Setting the biaxial strain in the (001) plane for a target minimum direct gap in Ge2CO2 (I-4m2)

We look for the biaxial strain in the (001) plane that gives Ge2CO2 (I-4m2) a minimum direct gap of 1.299 eV, within 0.006 eV, using PBE+D3 calculations in CP2K 2026.2. The available runs cover -0.5, 0, +0.5 and +1 % and nothing in between.

The search opens at 0 %, where the result is 1.384 eV.

To see which way the value moves after a first result that is too high, we add a run at +1 % and obtain 1.302 eV.

The value meets the target of 1.299 eV within the tolerance. The search is complete after two runs.